Which of these 10 crystals that contain tin has a volume per atom of 12.23 Å³, to within 0.40 Å³? We find out by calculating candidates one after another with PBE+U in VASP. The table gives the mean atomic mass of each candidate, which is known in advance.

```
candidate	mean atomic mass (u)
CrAgSnO4 (Imma)	48.94
GdCu2Sn2 (P4/nmm)	104.35
Gd3In2Pd6Sn3 (Pmmn)	121.15
Cs2Co3SnF12 (R-3m)	43.85
Hf3SnO8 (Pm-3m)	65.18
Sr3MnSnO6 (R-3c)	48.41
MnSnO3 (R-3)	44.33
Na2Mn3SnO8 (Cmc2_1)	32.68
CoNiSnO4 (Imma)	42.90
Eu2Ge4Sn3 (Cmce)	105.62
```

The choice is guided by earlier results for crystals that contain tin, where a higher mean atomic mass usually came with a larger volume per atom.

Our first run is on GdCu2Sn2, which gives 21.00 Å³.

The result is above target, so a lower mean atomic mass is called for. CrAgSnO4 has 48.94 u and comes out at 13.18 Å³.

A linear estimate from the last two points lands at about 42.21 u for mean atomic mass. The closest remaining candidate is CoNiSnO4 (42.90 u), which gives 11.81 Å³.

From the last two runs, a linear estimate suggests a mean atomic mass near 44.75 u. MnSnO3 is closest among the rest at 44.33 u, and it comes out at 12.53 Å³.

Done. MnSnO3 gives 12.53 Å³, close enough to 12.23 Å³, and it took four runs.